Calculations in UPET 0.3.1 with PET-MAD-S 1.6 give the shear modulus of one candidate at a time. The search covers 9 crystals that contain tungsten. The target is 116.82 GPa, within 3.00 GPa. Each candidate has a known formation energy. These values come from earlier calculations and are listed below.

| candidate | structure | formation energy (eV/atom) |
|---|---|---|
| Ti2WMoC4 | C2/m | -0.54 |
| NbW2Si6 | C2/m | -0.36 |
| WMoBiP3 | Cm | -0.10 |
| ScHfW2Mo2 | Imm2 | -0.09 |
| TiWMo2Ge8 | Pm | -0.13 |
| TaW | CsCl type | -0.08 |
| TaNb3WC5 | R3m | -0.53 |
| Ta2WMo3 | Amm2 | -0.06 |
| W3Si4Ge2 | C2/m | -0.14 |

For crystals that contain tungsten, earlier results help. When the formation energy is higher, the shear modulus is mostly lower. The choice follows this trend.

For TiWMo2Ge8, the first candidate, the calculation gives 102.15 GPa. The value is below the target. Next is NbW2Si6, with a lower formation energy of -0.36 eV/atom. It gives 166.04 GPa. Linear estimate: formation energy near -0.18 eV/atom. Of the remaining crystals, W3Si4Ge2 is closest (-0.14 eV/atom). The calculation gives 158.66 GPa. The search ends here without a match. From the results so far and the rule behind the search, the wanted crystal should have a formation energy between -0.14 eV/atom and -0.13 eV/atom. None of the untried candidates falls in that range. The closest result came from TiWMo2Ge8, at 102.15 GPa.